At which biaxial strain in the (001) plane does Co3NiSi8 (Cmmm) have a mean nearest-neighbour distance of 2.3011 Å? Tolerance 0.0020 Å. Runs use r2SCAN in GPAW 26.7.0. Settings are limited to -2.4, -1.6, -0.8 and 0 %. Other values cannot be run.

First calculation at -0.8 % gives 2.2920 Å. So far the value is too low. We know that stretching a crystal usually moves its atoms apart. That points to 0 %, which gives 2.3019 Å. Close enough to 2.3011 Å. Search done after two runs.